## The share of Al replaced by Sc at which AlN (P4_2/mnm) reaches a given density

We seek the share of Al replaced by Sc at which AlN (P4_2/mnm) has a density of 3.321 g/cm³, to within 0.008 g/cm³, and determine it with HSE06 calculations in the unnamed plane-wave code. For this question the available settings are 0, 25, 50, 75 and 100 %, and the answer must be drawn from among them.

We begin at 75 % and obtain 3.282 g/cm³.

This is too low, and a single run does not tell us in which direction to move, so a second run is made at 100 %. It gives 3.318 g/cm³.

The result meets the target of 3.321 g/cm³ within the tolerance, which ends the search after two runs.